Setting the mean nearest-neighbour distance of TiPtIr2Si4 (Pm) by means of the strain along [010] under uniaxial stress

To find the strain along [010] under uniaxial stress that gives TiPtIr2Si4 (Pm) a mean nearest-neighbour distance of 2.429 Å within 0.001 Å, I ran a series of PET-OMat-S calculations with UPET. I could run the calculations only at the following settings: -3, -2, -1 and 0 %.

My first calculation was made at 0 % and gave 2.433 Å. The last result was too high, and because stretching a crystal usually moves its atoms apart, the following run used -1 %. It returned 2.429 Å. The result meets the target of 2.429 Å within the tolerance, which ended the search after two runs.